# The formation energy of crystals that contain strontium: a targeted screening

Among 11 crystals that contain strontium, we seek one whose formation energy equals -3.339 eV/atom within 0.100 eV/atom, evaluating the candidates one after another with r2SCAN in the unnamed code.

The following table collects the mean atomic mass, which is known in advance for all candidates.

| candidate | mean atomic mass (u) |
|---|---|
| Sr3EuSi8 (R32) | 53 |
| Sr2MgWO6 (I4/m) | 48 |
| Sr3SeS2 (P-3m1) | 68 |
| SrAl2Ge2 (P-3m1) | 57 |
| SrCd4 (I4/mmm) | 107 |
| Sr3GeO (Pm-3m) | 70 |
| SrZnF4 (Cmc2_1) | 38 |
| Sr3VO4 (Pm-3m) | 47 |
| KSrNb2O6 (P4/mmm) | 41 |
| SrPb2Cl6 (I4/mmm) | 79 |
| SrZrO3 (I4/mcm) | 45 |

Since earlier results for crystals that contain strontium show a higher mean atomic mass mostly accompanying a higher formation energy, the search among them relied on this tendency.

The first calculation, for Sr2MgWO6, yields -3.020 eV/atom. The result is above the target, so KSrNb2O6, with a lower mean atomic mass of 41 u, is calculated next and gives -2.984 eV/atom. With KSrNb2O6, the result moves away from the target despite the rule of thumb, so the mean atomic mass is not the only factor. The search goes on. To bring the result down, we choose a crystal with a lower mean atomic mass, SrZnF4 at 38 u, which gives -3.401 eV/atom. The search thus ends with this crystal as the one that was sought.